This section traces a search for the share of Al replaced by Ga at which the volume per atom of AlAs (zinc blende) equals 23.55 Å³, within 0.01 Å³, based on PBE calculations performed in VASP 6.6.1. It should be kept in mind that the calculations were restricted to 0, 25, 50 and 75 %.

At 25 %, the initial run returns 23.60 Å³.

The value lies above the target. Since one run alone cannot show the direction, we try 0 % next and obtain 23.55 Å³.

That result is close enough to the target, so no further runs are needed. In total the search took two runs.